## Picking out a crystal with the right formation energy from crystals of space group R3

Here we search among 11 crystals of space group R3 for a formation energy of -0.576 eV/atom. A result within 0.080 eV/atom counts as a match. We calculate the candidates one after another with PBE in VASP 6.6.1. For each candidate, the mean nearest-neighbour distance is already known from earlier calculations. The table that follows lists them.

| candidate | mean nearest-neighbour distance (Å) |
|---|---|
| NaTa2Ag3Sb2O12 | 2.08 |
| TaMnMoP3 | 2.41 |
| MnCrO3 | 1.95 |
| ScAlGaBiO6 | 2.00 |
| V2CdGeO6 | 1.92 |
| FeRuBi2O6 | 2.09 |
| LiTi2SbO6 | 1.92 |
| Ga2InP3 | 2.41 |
| Al3InO6 | 1.91 |
| YAl2GaO6 | 1.95 |
| NaLiNbPS6 | 2.21 |

Among crystals of space group R3, a larger mean nearest-neighbour distance mostly goes together with a higher formation energy, as earlier results show. This gives us a useful hint for choosing the next candidate.

1. First we take MnCrO3, for which the formation energy is -1.808 eV/atom.
2. Too low, so next comes NaLiNbPS6 with a larger mean nearest-neighbour distance of 2.21 Å, giving -0.639 eV/atom.

That is within the tolerance, which means we have found the crystal we wanted.